Calculations with PBE, performed in the unnamed code, are used to find the biaxial strain in the (11-20) plane that brings the volume per atom of CaClF (P6_3/mmc) to 19.09 Å³ within 0.03 Å³. Only the settings -1, 0, +1 and +2 % could be sampled in the runs.

The initial run is performed at 0 % and gives 18.72 Å³. It is known that stretching a crystal usually gives it more volume. With the value so far too low, +1 % was therefore calculated next, giving 18.90 Å³.

The last two runs define a straight line that meets the target near +2.1 %. The closest setting that can be used is +2 %, which gives 19.08 Å³. Since the deviation from 19.09 Å³ is within the tolerance, this setting was accepted and the search was terminated after three runs.